Among 8 crystals of space group Pm, we look for one with a maximum zone-centre phonon frequency without LO shift of 905.17 cm⁻¹, to within 20.00 cm⁻¹. Each candidate is calculated in turn with PET-OMat-S, using UPET 0.3.1. The following table lists the mean nearest-neighbour distance for each candidate, taken from earlier calculations.

| candidate | mean nearest-neighbour distance (Å) |
|---|---|
| Zn6Te3Se2S | 2.50 |
| CoNi2Si2Ge | 2.35 |
| Al4In4P3N5 | 2.08 |
| Co3PtSi2Ge2 | 2.34 |
| AlIn7Sb2P6 | 2.56 |
| Mg2BeCd2HgSe6 | 2.50 |
| Au3Pd3Sn2 | 2.77 |
| ZrHfSn2O8 | 2.00 |

We are guided by earlier results for crystals of space group Pm, in which those with a larger mean nearest-neighbour distance mostly show a lower maximum zone-centre phonon frequency without LO shift.

For CoNi2Si2Ge, the first candidate, the maximum zone-centre phonon frequency without LO shift is 394.71 cm⁻¹. That is too low, so we turn to a crystal with a smaller mean nearest-neighbour distance: Al4In4P3N5, whose mean nearest-neighbour distance is 2.08 Å. It gives 694.84 cm⁻¹. The value falls short, so we go to ZrHfSn2O8, whose mean nearest-neighbour distance of 2.00 Å is smaller. We obtain 895.05 cm⁻¹. With this crystal the target of 905.17 cm⁻¹ is met, and the search ends after three runs.